### The lattice parameter a of InCuSn (I4mm) as a function of pressure

The question here is which pressure gives InCuSn (I4mm) a lattice parameter a of 3.196 Å, within 0.003 Å, and we settled it with PBE calculations in VASP 6.6.1. The available runs are restricted to 0, 1, 2 and 3 GPa, and intermediate settings were not computed.

At 0 GPa, the starting point, the result is 3.216 Å. Given that pressure usually shortens the lattice parameters, a value that is too high points toward 2 GPa, and the run there gave 3.180 Å.

A linear estimate from the last two runs points to about 1.1 GPa. We used 1 GPa, as near to this as possible, and found 3.197 Å. That is close enough to the target, 3.196 Å, and the search stops here after three runs.